Search among crystals of three elements for a specified value of the band gap

Which of 9 crystals of three elements has a band gap of 1.41 eV, to within 0.20 eV, is determined by calculating one candidate after another with PBE0 in VASP. The crystal structures were relaxed beforehand with PBE. The following table gives the known mean atomic mass of each candidate.

| candidate | structure | mean atomic mass (u) |
|---|---|---|
| LaYF6 | P2/m | 42.73 |
| CdSn2O5 | Cmcm | 53.73 |
| MnCdTe2 | Pmmm | 105.64 |
| GaAlSb2 | P3m1 | 85.06 |
| Al4SbAs3 | P-43m | 56.81 |
| GaIn2As3 | P6_3mc | 87.35 |
| ScGa3N4 | Pm-3m | 38.77 |
| Si6GeSn | R3m | 44.98 |
| LiFeF4 | I4_1/amd | 23.13 |

Candidates were chosen with reference to earlier results for crystals of three elements, which show that a higher mean atomic mass mostly goes with a smaller band gap.

For CdSn2O5, the first candidate, the band gap is calculated to be 2.47 eV. A crystal with a higher mean atomic mass is required because the result lies above the target. Al4SbAs3, with a mean atomic mass of 56.81 u, is calculated next and gives 2.15 eV. With the result above the target, GaAlSb2 is selected next for its higher mean atomic mass of 85.06 u. This yields 1.43 eV. As this value lies within the tolerance of the target, the search among the crystals was concluded with this candidate.